Selection among crystals that contain zirconium by formation energy

The task is to find which of 12 crystals that contain zirconium has a formation energy of -2.386 eV/atom, within 0.100 eV/atom. The formation energy is calculated for one candidate at a time with SevenNet-l3i5 in SevenNet.

For each candidate, the mean nearest-neighbour distance from earlier calculations is given in the following table.

| candidate | structure | mean nearest-neighbour distance (Å) |
|---|---|---|
| ZrCrAgSe4 | P2/m | 2.645 |
| ZrTiSi2 | Pmn2_1 | 2.548 |
| Ba2ZrHfO6 | P4/mmm | 2.281 |
| ZrHf2SnS8 | R3m | 2.615 |
| Zr2N2O | I4/mmm | 2.062 |
| ZrHfO4 | P2_12_12 | 2.056 |
| ZrHf2SnO8 | Cmmm | 2.098 |
| ZrTi3O8 | P-4m2 | 1.985 |
| ZrHf3O8 | P-42m | 2.062 |
| Zr7NbN8 | C2/m | 2.275 |
| Zr5Al2C3 | R-3m | 2.450 |
| ZrTi2SnO8 | I-4 | 1.911 |

Earlier results for crystals that contain zirconium show that those with a larger mean nearest-neighbour distance mostly have a higher formation energy. This guides the choice of candidates.

The first calculation, for Zr5Al2C3, gives -0.730 eV/atom.

The result is too high. The next candidate therefore has a smaller mean nearest-neighbour distance: ZrHfO4, at 2.056 Å, which gives -3.426 eV/atom.

A straight line through the last two results places the target at a mean nearest-neighbour distance of about 2.208 Å. Of the remaining candidates, Zr7NbN8 comes closest, at 2.275 Å, and gives -1.623 eV/atom.

From the last two results, a linear estimate locates the target at a mean nearest-neighbour distance of about 2.182 Å. ZrHf2SnO8, at 2.098 Å, is the closest candidate left and gives -2.987 eV/atom.

The search concludes with no crystal identified. By the guiding rule and the values obtained in four runs, the mean nearest-neighbour distance of the wanted crystal should lie between 2.098 Å and 2.275 Å. Among the candidates not yet tried, none has a mean nearest-neighbour distance in that range. Of the results, ZrHf2SnO8 came closest, at -2.987 eV/atom.